I am searching for the strain along [110] under uniaxial stress that brings the volume per atom of Al2CoNi (P4/mmm) to 11.48 Å³, within 0.01 Å³. Each run is an EAM calculation in LAMMPS. For this, I am restricted to runs at -3, -2, -1 and 0 %.

At 0 % the result is 11.52 Å³. So far the result is too high. I know that stretching a crystal usually gives it more volume, so the next setting to try was -2 %. It gave 11.44 Å³. The linear estimate from the last two runs is about -1.0 %. I used -1 %, the closest setting, and got 11.48 Å³. Close enough to 11.48 Å³. Search done.